Search among 11 crystals that contain nickel for a longitudinal speed of sound of 5.72 km/s within 0.08 km/s, calculating one candidate at a time with r2SCAN in VASP.

Mean atomic mass is known for all candidates and listed here:

```
candidate,structure,mean atomic mass (u)
AlNi3,Cu3Au type,50.8
Ba2NiWO6,Fm-3m,61.3
NiP2,Pa-3,40.2
NiSi,Pmmn,43.4
NbAl5Ni2,I4/mmm,43.2
Al3Ni5,Cmmm,46.8
YNi3,Cu3Au type,66.2
ScNi,CsCl type,51.8
Mg3Ni,Cu3Au type,32.9
Ni3Si,Cu3Au type,51.0
NiIr,P4/mmm,125.5
```

Among crystals that contain nickel, a higher mean atomic mass has mostly gone with a lower longitudinal speed of sound in earlier results. The choice follows this.

Start with AlNi3. Its longitudinal speed of sound is 6.59 km/s. To bring the result down, YNi3 was tried, having a higher mean atomic mass of 66.2 u. It gives 5.11 km/s. By a straight line through the last two points, the target lies near 59.9 u in mean atomic mass. Ba2NiWO6 (61.3 u) is nearest and gives 5.57 km/s. The value lies below the target, and a candidate with a lower mean atomic mass is taken: ScNi (51.8 u), which gives 5.75 km/s. This is the crystal sought, found after four runs.